The task is to find the biaxial strain in the (001) plane that brings the in-plane stress of VCr3B3C (Amm2) to −5.79 GPa, within 1.00 GPa. Each run uses MACE-MPA-0 in MACE. Runs are possible at -1.6, -0.8, +0.8 and +1.6 % only.

The search begins at +0.8 %, which yields 5.29 GPa.
The value so far is too high. Since more stretching needs more tensile stress, the search moves to −0.8 %, which gives −5.64 GPa.
This result is close enough to −5.79 GPa, and the search ends after two runs.